The task is to find the strain along [100] under uniaxial stress at which Mn3Ni3Sn2 (Pm) has a mean nearest-neighbour distance of 2.5583 Å, within 0.0020 Å. For this, calculations are made with MACE-MPA-0 in MACE 0.3.16. It should be kept in mind that runs are possible at -2.4, -1.2, 0, +1.2 and +2.4 % and at no other settings.

The search is started at 0 %, where 2.5668 Å is obtained. So far the result is too high. It is known that stretching a crystal usually moves its atoms apart. Accordingly, -1.2 % is tried next, and 2.5582 Å is obtained. The result is close enough to the target, 2.5583 Å, and no further runs are needed. In total, two runs were made. By interpolation between the runs, a value of exactly 2.5583 Å is expected at about -1.19 %.